## Finding the share of O replaced by H at which BaTiO3 (Amm2) reaches a set lattice parameter c

The task is to find the share of O replaced by H at which BaTiO3 (Amm2) has a lattice parameter c of 5.6609 Å, to within 0.0200 Å. I use PBEsol in Quantum ESPRESSO 7.5 for the runs. In this workflow I am limited to the settings 0, 5.56, 8.33 and 16.67 %.

My first run is at 5.56 % and gives 5.6197 Å. Since the result is too low and one point does not show the direction, I add a run at 16.67 %. It yields 5.6107 Å. That moved away from the target. I turn around and try 0 %, which gives 5.6962 Å. Between the neighbouring settings 0 % and 5.56 % the result passes 5.6609 Å, but it lands within the tolerance at neither. The nearest result is 5.6962 Å, at 0 %. A straight-line estimate places the target at about 2.6 %.